The question is at which biaxial strain in the (0001) plane the basal-plane lattice thermal conductivity at 300 K of AlBPN (P3m1) reaches 234.63 W/(m K), within 4.00 W/(m K). Calculations with PBEsol in Quantum ESPRESSO answer it. The available runs are limited to 0, +0.8, +1.6 and +2.4 %.

Starting at +1.6 %, the value is 186.36 W/(m K). This lies below the target. To find the direction, a second run is made at +2.4 %. The result is 162.44 W/(m K). A straight line through the last two runs reaches the target at about -0.01 %. The nearest setting available is 0 %. It gives 233.58 W/(m K). The result is close enough to the target. The search took three runs.